Which of 8 crystals of space group P4/mmm has a formation energy of −2.508 eV/atom, within 0.100 eV/atom? We answer this one candidate at a time. Each calculation uses SevenNet-l3i5 in SevenNet.

The table gives the mean nearest-neighbour distance for each candidate. These values come from earlier calculations.

| candidate | mean nearest-neighbour distance (Å) |
|---|---|
| ZrGe2SnO6 | 2.199 |
| PbBi | 3.525 |
| Ba3HfNb2O9 | 2.253 |
| Ca3CdO4 | 2.390 |
| Lu2YAlO6 | 2.254 |
| SrCaNb2O6 | 2.202 |
| GePbSeS | 2.931 |
| Ni5Pd2Pt | 2.583 |

For crystals of space group P4/mmm, mean nearest-neighbour distances and formation energies mostly rise together in earlier results. So a larger mean nearest-neighbour distance points to a higher formation energy. The choice follows this rule.

SrCaNb2O6 is calculated first. Its formation energy is −2.703 eV/atom.

The result lies below the target. So we move to a larger mean nearest-neighbour distance. Ba3HfNb2O9, with 2.253 Å, gives −2.956 eV/atom.

Ba3HfNb2O9 breaks the rule of thumb. Its result moved away from the target. The mean nearest-neighbour distance does not settle the matter alone. We keep searching. To raise the result, a candidate with a larger mean nearest-neighbour distance is selected, namely Ca3CdO4 (2.390 Å). It yields −2.488 eV/atom.

This crystal meets the target of −2.508 eV/atom. The search stops here.